For TiWCN (P3), the goal is a lattice parameter a of 5.134 Å within 0.003 Å, and the pressure that gives it is sought through PET-OMat-S calculations in UPET 0.3.1. Runs are possible at 0, 2.5, 5 and 10 GPa only, so the answer has to be one of these settings.

Starting at 5 GPa, the calculation gives 5.119 Å.

It is known that pressure usually shortens the lattice parameters. With the current value too low, this points to 0 GPa, and the result there is 5.153 Å.

The last two runs, joined by a straight line, point to about 2.8 GPa. The run is made at 2.5 GPa, the nearest available setting, with a result of 5.136 Å.

This is within the tolerance, and the search ends after three runs.